Sought: a crystal among 10 crystals of space group R3 that contain oxygen whose minimum direct gap is 2.373 eV, within 0.040 eV. The minimum direct gap is obtained with LDA in VASP, for one candidate at a time.

The formation energy of each candidate, known from earlier calculations, is listed in the following table.

```
candidate	formation energy (eV/atom)
Li2TaVO6	-2.837
YIn3O6	-2.418
Mg2SiGeO6	-2.871
HfPbBi2O6	-2.146
ScAlGaInO6	-2.860
TiPbBi2O6	-2.014
ScIn3O6	-2.414
ScGa2InO6	-2.559
Na2TaNbO6	-2.938
ZrPbBi2O6	-2.106
```

For crystals of space group R3 that contain oxygen, earlier results indicate that the minimum direct gap mostly falls as the formation energy rises. Candidates were therefore chosen on this basis. The first candidate is ZrPbBi2O6, and its minimum direct gap comes out as 2.245 eV. The last value lies below the target. Moving to a lower formation energy, HfPbBi2O6 (-2.146 eV/atom) is calculated, and 2.274 eV is obtained. With the result too low, ScIn3O6 is taken next, as its formation energy of -2.414 eV/atom is lower. It gives 2.393 eV. The target 2.373 eV is thereby met, so this crystal was taken as the one looked for.